To find a crystal with a mean nearest-neighbour distance of 1.9125 Å (within 0.0100 Å) among 12 crystals of four elements, I ran rev-vdW-DF2 calculations in VASP, one candidate after another.

The table below lists each candidate together with its mean atomic mass, known beforehand.

<table>
<tr><th>candidate</th><th>structure</th><th>mean atomic mass (u)</th></tr>
<tr><td>TaWMo2S8</td><td>P3m1</td><td>67.76</td></tr>
<tr><td>VWMo2S8</td><td>Imm2</td><td>56.93</td></tr>
<tr><td>NbW2MoSe8</td><td>Pmm2</td><td>99.03</td></tr>
<tr><td>Hf2TeSe2S</td><td>P3m1</td><td>112.43</td></tr>
<tr><td>Hf2TaTe3S3</td><td>Cm</td><td>112.99</td></tr>
<tr><td>Ga3B3As2N4</td><td>P-6m2</td><td>37.29</td></tr>
<tr><td>Si2Te5SeC</td><td>P3m1</td><td>87.24</td></tr>
<tr><td>ScGe3BiTe6</td><td>R3m</td><td>112.49</td></tr>
<tr><td>PtWSnS6</td><td>P3m1</td><td>76.67</td></tr>
<tr><td>ReWTe2S2</td><td>P-6m2</td><td>114.89</td></tr>
<tr><td>ZrPd4Te5Se5</td><td>P3m1</td><td>103.32</td></tr>
<tr><td>W4TeSe4S3</td><td>Cm</td><td>106.25</td></tr>
</table>

Past results for crystals of four elements show the mean atomic mass and mean nearest-neighbour distance rising together for the most part, with a higher mean atomic mass generally meaning a larger mean nearest-neighbour distance. That shaped the order of the search.

I started with VWMo2S8, which came out at 2.3872 Å.

Too high, so I moved to a crystal with a lower mean atomic mass, namely Ga3B3As2N4 (37.29 u), which gave 1.9153 Å.

So this is the crystal in question, and the search ended after two runs.